The question for this entry: which of 9 films that contain aluminium has a work function of 4.2 eV, within 0.1 eV? We calculate the work function with r2SCAN+D3(BJ)-ATM in the unnamed code, one candidate at a time. For each candidate, the mean nearest-neighbour distance is known from earlier calculations and is given in the following table.

| candidate | crystal structure | film | mean nearest-neighbour distance (Å) |
|---|---|---|---|
| AlCu8(100) | I4/mmm | 7.6 Å | 2.47 |
| HfAl(11-20) | WC type | 10.7 Å | 2.85 |
| TiAl2Ag(110) | P4/mmm | 10.2 Å | 2.76 |
| ThLuAl6(11-20) | P-6m2 | 6.3 Å | 2.80 |
| AlB2(10-11) | P6/mmm | 6.1 Å | 1.88 |
| Al2Cu(010) | Cmcm | 11.7 Å | 2.62 |
| TiAl2(100) | Cmmm | 5.9 Å | 2.74 |
| MgAl2In3(10-10) | – | 10 Å, Al at the surface | 2.79 |
| Al3Pt2(10-10) | P-3m1 | 14.6 Å | 2.48 |

Among films that contain aluminium, a larger mean nearest-neighbour distance mostly goes with a smaller work function, according to earlier results. This tells us where to look first.

For AlCu8(100), the first candidate, the work function is 4.5 eV. The result is above the target. We move to a larger mean nearest-neighbour distance and pick Al2Cu(010) (2.62 Å), which gives 4.5 eV. Above target, so we go to ThLuAl6(11-20), whose mean nearest-neighbour distance is larger at 2.80 Å. Result: 3.8 eV. A linear estimate from the last two results points to a mean nearest-neighbour distance of about 2.70 Å. The closest remaining candidate is TiAl2(100), at 2.74 Å. It gives 4.2 eV. The result lies within the tolerance, so this crystal is the one we wanted.